Among 11 crystals of the NiAs type, which one has a lattice parameter a of 2.910 Å, within 0.060 Å? To answer this, we calculate the lattice parameter a with PBE in Quantum ESPRESSO 7.5, one candidate after another.

The mean atomic mass requires no new calculation. The table shows it for every candidate.

```
candidate  mean atomic mass (u)
SiSn                       73.4
MoP                        63.5
LiAg                       57.4
GaP                        50.3
SiPb                      117.6
CoSe                       69.0
CoTe                       93.3
SiGe                       50.4
LaBi                      173.9
TiN                        30.9
PdBi                      157.7
```

For crystals of the NiAs type, earlier results indicate that the mean atomic mass and the lattice parameter a tend to rise together. This informs which candidate to try.

We begin with GaP. The result is 3.612 Å.

This is too high. The next candidate should have a lower mean atomic mass. We take TiN, with a mean atomic mass of 30.9 u. It gives 2.939 Å.

This is the crystal we were looking for.